**Choosing the biaxial strain in the (010) plane for a wanted minimum direct gap of Li4BrCl3 (C2/m)**

Aim: find the biaxial strain in the (010) plane at which Li4BrCl3 (C2/m) has a minimum direct gap of 5.50 eV, within 0.03 eV, using PBEsol in FLEUR. The only available settings are -2.4, -1.2, 0, +1.2 and +2.4 %.

The first run, at +2.4 %, gives 5.15 eV. The opening run took the outermost setting and fell short of the target. This leaves a single direction open. Moving to +1.2 % gives 5.32 eV. The linear estimate from the last two runs is about -0.1 %, so the next run is at 0 %, the nearest setting: 5.49 eV. The target, 5.50 eV, is reached within tolerance, so the search ends here after three runs.